Using PET-OMat-S in UPET 0.3.1, we look for the strain along [11-20] under uniaxial stress that brings the mean nearest-neighbour distance of Rh (hcp) to 2.6948 Å, within 0.0005 Å. The set of allowed settings is limited to 0, +0.8, +1.6 and +2.4 %.

A first calculation at +2.4 % yields 2.6917 Å. The first run used a setting at one end of the range, and its value came out too low. Only settings on one side remain, so the next run uses +1.6 %. It gives 2.6948 Å. That is close enough to 2.6948 Å, and no further runs are needed.